We want to find the share of Sb replaced by As at which BSb (zinc blende) has a density of 6.01 g/cm³, give or take 0.05 g/cm³. To get there, we run PBEsol in Quantum ESPRESSO 7.5. Keep in mind that the choices are 0, 25, 50, 75 and 100 %. We can't do a run at any other setting.

At 0 %, the result is 6.17 g/cm³.

Too high on the first try, and that was at the end of the range, so there is nothing further in that direction. We go to 25 %, which comes out at 5.99 g/cm³.

This result meets the target within the tolerance, and with two runs made, we're finished.